Step by step: reaching a chosen lattice parameter a in SiSn (wurtzite) by changing the pressure

Our question is simple to state: what pressure brings the lattice parameter a of SiSn (wurtzite) to 4.1470 Å, to within 0.0040 Å? Calculations with LDA in CP2K 2026.2 will tell us. Runs are available at 0, 1, 2 and 4 GPa and at no other settings.

Starting at 0 GPa, the calculation returns 4.1676 Å. Our current value is too high. Because pressure usually shortens the lattice parameters, the next run uses 2 GPa, and the result is 4.1278 Å.

A linear estimate from the last two runs points to about 1.0 GPa. The nearest setting available is 1 GPa, and there the result is 4.1468 Å. This result is close enough to the target, so the search stops after three runs.